Which of 12 crystals of space group R-3m that contain nickel has an elastic constant C33 of 442 GPa, within 5 GPa? We calculate the elastic constant C33 with EAM in LAMMPS 22 Jul 2025, one candidate at a time.

The next table collects the mean nearest-neighbour distance for each candidate, as found in earlier calculations.

| candidate | mean nearest-neighbour distance (Å) |
|---|---|
| Al5Ni2 | 2.537 |
| CoNiPt2 | 2.598 |
| Fe2Ni2Pt | 2.503 |
| Co2Ni2Pd | 2.506 |
| Fe2Ni5 | 2.454 |
| NiAg | 2.730 |
| FeCo2Ni4 | 2.495 |
| Co3NiPd4 | 2.640 |
| AlNi | 2.506 |
| Co2NiCu | 2.496 |
| FeNi2Pt | 2.514 |
| Ni3Ag2 | 2.574 |

The choice follows a trend seen in earlier results for crystals of space group R-3m that contain nickel. Those with a larger mean nearest-neighbour distance mostly have a lower elastic constant C33. First we calculate AlNi, which gives an elastic constant C33 of 275 GPa. The result falls short, so we pick Fe2Ni5, whose mean nearest-neighbour distance is smaller at 2.454 Å. We obtain 443 GPa. This crystal meets the requirement, and we end the search.